We determine the biaxial strain in the (010) plane at which the mean nearest-neighbour distance of ScNbO4 (Cmmm) reaches 2.0367 Å within 0.0030 Å, using PBE calculations in VASP. Calculations are available only at the following settings: -2.4, -1.2, 0, +1.2 and +2.4 %.

Starting at 0 %, the calculation returns 2.0082 Å. It is known that stretching a crystal usually moves its atoms apart. As the value so far is too low, the search moves to +2.4 %, which gives 2.0382 Å. This agrees with the target within the tolerance. The search ends after two runs.